## Target volume per atom of Zr2HfTi3N6 (P3m1) and the biaxial strain in the (11-20) plane that yields it

Using VASP 6.6.1 with PBE, we locate the biaxial strain in the (11-20) plane at which Zr2HfTi3N6 (P3m1) reaches a volume per atom of 10.75 Å³ to within 0.01 Å³. The available settings are limited to -0.5, 0, +0.5 and +1 %.

At 0 %, the first calculation yields 10.82 Å³.

We know that stretching a crystal usually gives it more volume. As the present value is too high, the search continues with -0.5 % and obtains 10.75 Å³. This lies within the tolerance of the target, and the search ends here.